The task is to find the strain along [0001] under uniaxial stress for which the band gap of Al5GaN6 (P3m1) equals 4.69 eV, allowing 0.02 eV. Runs are done with G0W0@PBE in VASP. Before these runs the structures were relaxed with a different method, PBEsol. The available settings are -2.4, -1.2, 0, +1.2 and +2.4 %. No runs are possible between or beyond them.

First run at 0 %: 4.98 eV.

The value is too high, but a single run gives no direction. Tried +1.2 % next and got 4.84 eV.

The last two runs, joined by a straight line, meet the target at roughly +2.5 %. Using +2.4 %, the nearest available, gives 4.69 eV.

That meets the target of 4.69 eV within tolerance. No further runs needed.